# Adjusting the biaxial strain in the (010) plane to bring SnS (Cmcm) to a target volume per atom

Search for the biaxial strain in the (010) plane that brings the volume per atom of SnS (Cmcm) to 25.320 Å³, within 0.050 Å³, using MACE-MPA-0 calculations in MACE. Calculations are limited to the settings -2, -1, 0, +1 and +2 %.

The first calculation, at 0 %, comes out at 25.581 Å³. −2 % next, because the value is too high and stretching a crystal usually gives it more volume. Result: 25.174 Å³. The last two runs, joined by a straight line, meet the target at roughly −1.3 %. Using −1 %, the nearest available, gives 25.343 Å³. That meets the target of 25.320 Å³ within tolerance. No further runs needed.